The question addressed here is at which pressure the density of Al2Sb4As3P3 (P3m1) reaches 5.007 g/cm³, within 0.030 g/cm³, and calculations with UPET 0.3.1 at the PET-OMAD-S+D3(BJ) level are used to answer it. In practice this question can only be addressed at 0, 1, 2, 3 and 4 GPa, since these are the only settings at which runs are possible.

The opening run is made at 1 GPa and returns 4.595 g/cm³. The result so far was too low, and since pressure raises the density, the next run used 3 GPa, which gave 4.875 g/cm³. The last two results, joined by a straight line, point to a setting of about 3.9 GPa. The nearest one, 4 GPa, gives 5.010 g/cm³. As this result falls within the tolerance around the target of 5.007 g/cm³, the search stopped at this point.